## Selection from films with (11-20) faces by surface energy

Among 12 films with (11-20) faces, one with a surface energy of 0.810 J/m², within 0.060 J/m², was to be found. Candidates were calculated one at a time with MACE-MPA-0 in MACE 0.3.16. Listed below is the mean nearest-neighbour distance of each candidate, taken from earlier calculations.

```
candidate        crystal structure    film  mean nearest-neighbour distance (Å)
TaSnS2(11-20)             P6_3/mmc   8.2 Å                                2.516
Al2PN(11-20)                  P3m1   5.2 Å                                1.968
ZrHfSe4(11-20)                R-3m  10.0 Å                                2.623
Si3C(11-20)                   P3m1   5.0 Å                                1.997
Ba2PCl(11-20)                 R-3m   6.9 Å                                3.101
GaInSbP(11-20)                 R3m   4.3 Å                                2.482
ScTaN2(11-20)             P6_3/mmc   6.1 Å                                2.093
EuGe2(11-20)                P6/mmm   4.4 Å                                2.825
InAlSb2(11-20)                P3m1   8.9 Å                                2.717
WSiN2(11-20)                  P3m1   7.2 Å                                1.823
Ca2N(11-20)                   R-3m   3.6 Å                                2.213
In3Sb2As(11-20)               P3m1   9.0 Å                                2.748
```

Among films with (11-20) faces, earlier results indicate that the surface energy is mostly lower where the mean nearest-neighbour distance is larger. This served as a guide in the search. The first candidate taken was In3Sb2As(11-20), and its surface energy came out as 0.385 J/m². To bring the result up, GaInSbP(11-20) was taken next, as its mean nearest-neighbour distance of 2.482 Å is smaller. It gave 0.269 J/m². The result for GaInSbP(11-20) moved away from the target, against the rule of thumb, so the mean nearest-neighbour distance is not all that counts. The search was continued. To bring the result up, Ca2N(11-20) was taken next, as its mean nearest-neighbour distance of 2.213 Å is smaller. It gave 0.529 J/m². The last two results, joined by a straight line, reach the target at a mean nearest-neighbour distance of about 1.922 Å. The candidate nearest to this, Al2PN(11-20) (1.968 Å), gave 0.823 J/m². This agrees with the target of 0.810 J/m² within the tolerance, and the search was concluded with this crystal. In total, four runs were made.